Target in-plane stress for LaSb2 (Cmce), varying the biaxial strain in the (001) plane

This search looks for the biaxial strain in the (001) plane that brings the in-plane stress of LaSb2 (Cmce) to -2.96 GPa, within 0.30 GPa, using PBEsol in VASP 6.6.1. We can run at -2.4, -1.2, +1.2 and +2.4 %, nothing in between.

First run at +2.4 % gives 2.45 GPa. More stretching needs more tensile stress. With the current value too high, that points to -1.2 %, which gives -1.29 GPa. Following a straight line through the last two runs, about -2.8 % should hit the target. At -2.4 %, the nearest setting available, the result is -2.85 GPa. Close enough to -2.96 GPa, and the search stops here.